## Finding the share of Te replaced by Se that gives W3MoTe8 (Pm) a target volume per atom

The target here is a volume per atom of 20.5 Å³ for W3MoTe8 (Pm), accepted within 0.1 Å³. Runs at different values of the share of Te replaced by Se are calculated with PBE+D3(BJ) in the unnamed code until one meets it. The set of settings for which runs can be carried out is fixed to 0, 12.5, 50, 87.5 and 100 %.

Starting at 87.5 %, the calculation returns 20.9 Å³.

That is higher than needed. To find out which way to go, a second run is made at 50 %, with the result 22.4 Å³.

A straight line through the last two runs reaches the target at about 97 %. The nearest available setting is 100 %, which gives 20.3 Å³.

No available setting meets the tolerance. The neighbouring settings 87.5 % and 100 % give results on either side of 20.5 Å³, and of the two, 100 % comes closest with 20.3 Å³. Interpolating linearly between them places the target near 96 %.